I want the pressure at which Li4GeCO6 (C2) has a density of 3.49 g/cm³, to within 0.03 g/cm³. The runs are r2SCAN calculations in the unnamed plane-wave code. My calculations are restricted to 0, 4, 8, 12 and 16 GPa, so the answer has to come from those runs.

Run 1, at 0 GPa, gives 2.95 g/cm³.

The value so far is too low. Since pressure raises the density, I moved to 8 GPa, which gives 3.27 g/cm³.

From a straight line through the last two runs the target should lie at about 13.5 GPa. At 12 GPa, the closest I can use, I get 3.39 g/cm³.

The linear estimate from the last two runs is about 15.3 GPa. Nearest setting available: 16 GPa. Result: 3.49 g/cm³.

That is within the tolerance, so I stop here after four runs.